Using PBEsol in GPAW, we calculate the estimated Vickers hardness of one candidate after another from 10 crystals of two elements until one comes within 0.4 GPa of 13.4 GPa. Each candidate's volume per atom, known from earlier work of this kind, is given in the table that follows.

| candidate | volume per atom (Å³) |
|---|---|
| InP (wurtzite) | 25.31 |
| InP (zinc blende) | 25.28 |
| SnC (zinc blende) | 15.88 |
| Si5Sn (I-4m2) | 22.17 |
| Si5Ge3 (P-43m) | 21.10 |
| Ge5C3 (P-43m) | 14.43 |
| Si5Sn (P2_1/m) | 22.13 |
| Si7Ge (I-42m) | 20.44 |
| AlN (wurtzite) | 10.53 |
| Si5Sn3 (P-43m) | 25.00 |

Since earlier results for crystals of two elements show the estimated Vickers hardness mostly to be lower when the volume per atom is larger, the candidates are chosen with this in mind. The search begins with Si7Ge, for which the calculation gives 9.1 GPa. Since the value falls short of the target, the next candidate should have a smaller volume per atom. This is Ge5C3, at 14.43 Å³, which yields 14.5 GPa. The last two results, taken on a straight line, point to a volume per atom of about 15.65 Å³. We therefore take SnC, whose volume per atom of 15.88 Å³ is nearest, and obtain 13.4 GPa. The result fits the target, so this is the crystal in question. In all, three runs were made.